To find a crystal among 9 crystals of space group P4_2/mmc with a maximum zone-centre phonon frequency without LO shift of 331.84 cm⁻¹ (within 40.00 cm⁻¹), I calculated candidates one at a time using r2SCAN in VASP. Already known for every crystal is the mean atomic mass, given in the table below.

```
candidate  mean atomic mass (u)
CuSe                         71
PtO                         106
PtS                         114
CuO                          40
TiH                          24
AgO                          62
PtTe                        161
ZrH                          46
PtSe                        137
```

Among crystals of space group P4_2/mmc, a higher mean atomic mass mostly goes with a lower maximum zone-centre phonon frequency without LO shift, at least in earlier results. That is a useful guide here.

A first run on CuSe yields 244.57 cm⁻¹.

That is too low, so a crystal with a lower mean atomic mass comes next: ZrH, whose mean atomic mass is 46 u. It gives 1320.31 cm⁻¹.

The last two results, joined by a straight line, reach the target at a mean atomic mass of about 69 u. So next is AgO, with 62 u, giving 469.10 cm⁻¹.

Unfortunately the search came up empty. What I have so far, combined with the rule used to pick candidates, says the wanted mean atomic mass lies between 62 u and 71 u. None of the untried candidates falls in that range. Closest was CuSe, at 244.57 cm⁻¹.